**Search over shear strain between [0001] and [1-100] for a target mean nearest-neighbour distance of Ga6AsP5 (P3m1)**

The task was to determine at which shear strain between [0001] and [1-100] Ga6AsP5 (P3m1) has a mean nearest-neighbour distance of 2.364 Å to within 0.001 Å. I answered it with PBEsol runs in Quantum ESPRESSO 7.5. The available settings are limited to 0, +2.25, +4.5 and +6.75 %, and I have no runs at any other value.

Starting point: +4.5 %, result 2.357 Å. With the value too low and only one run done, I chose 0 % as a probe. It gave 2.365 Å. The result lies within the tolerance of the target, so no further runs are needed. The exact target of 2.364 Å corresponds to roughly +0.56 %, interpolated between the runs.